Which share of Ir replaced by Rh gives Ir (fcc) the wanted mean nearest-neighbour distance

This search looks for the share of Ir replaced by Rh at which the mean nearest-neighbour distance of Ir (fcc) comes to 2.690 Å, within 0.002 Å, using PBEsol in VASP. For this question, the workflow performs runs at 0, 25, 50, 75 and 100 % and at no intermediate setting.

A first run at 25 % returns 2.700 Å. This is too high, and one run does not show which way to move, so the second run goes to 0 %. It gives 2.710 Å.

From a linear estimate on the last two points, the target lies at about 50 %. The run at the nearest setting, 50 %, gives 2.689 Å. This lies within the tolerance of the target, so the search ends here.